### Selecting a crystal from crystals that contain magnesium by its shear modulus

We search 12 crystals that contain magnesium for a crystal with a shear modulus of 41.09 GPa, accepting deviations up to 4.00 GPa. Each candidate is calculated separately with PBE in SIESTA 5.4.2.

The following table lists the formation energy of each candidate, as known from earlier calculations.

```
candidate      structure  formation energy (eV/atom)
MgAl                R-3m                       0.016
Mg3ZnO4             C2/m                      -2.444
MgCd2HgTe4            Cm                      -0.450
MgCdNF              P3m1                      -1.052
Mg3ScAg4           Im-3m                      -0.228
Mg3TeSeS            Imm2                      -1.171
Mg3ZnO4            Pm-3m                      -2.445
Mg4GeSn           P4/mmm                      -0.196
MgHgS2             P-4m2                      -0.991
LiMgSn      half-Heusler                      -0.107
Mg3Sb2             P-3m1                      -0.361
MgZnNF              P3m1                      -1.132
```

Earlier results for crystals that contain magnesium show that those with a higher formation energy mostly have a lower shear modulus, and this guides the choice of the next candidate.

The first candidate is MgHgS2, for which the shear modulus comes out as 14.50 GPa.

To raise the value toward the target, a crystal with a lower formation energy is chosen next: Mg3TeSeS, at -1.171 eV/atom, which gives 15.87 GPa.

Because the last result is too low, we move to Mg3ZnO4 (C2/m), whose formation energy of -2.444 eV/atom is lower. The calculation yields 107.18 GPa.

In total, three runs were carried out, and the search ends without locating the wanted crystal. From the trend in the results and the guiding rule, its formation energy ought to lie between -2.444 eV/atom and -1.171 eV/atom, but the remaining candidates all fall outside this window. The nearest value found belongs to Mg3TeSeS and amounts to 15.87 GPa.